At which pressure does the density of KYSn2O6 (Amm2) reach 5.70 g/cm³, within 0.02 g/cm³? Calculations with MACE-MPA-0 in MACE 0.3.16 answer this. Only the values 0, 2.5, 5 and 7.5 GPa can be sampled in the calculations.

At 0 GPa, the first run gives 5.60 g/cm³. The value is too low at this point. We moved to 5 GPa, since pressure raises the density. The new value is 5.80 g/cm³.

The last two runs, joined by a straight line, point to about 2.5 GPa. At 2.5 GPa, the nearest available setting, the result is 5.71 g/cm³. This result lies close enough to the target of 5.70 g/cm³. The search stops after three runs.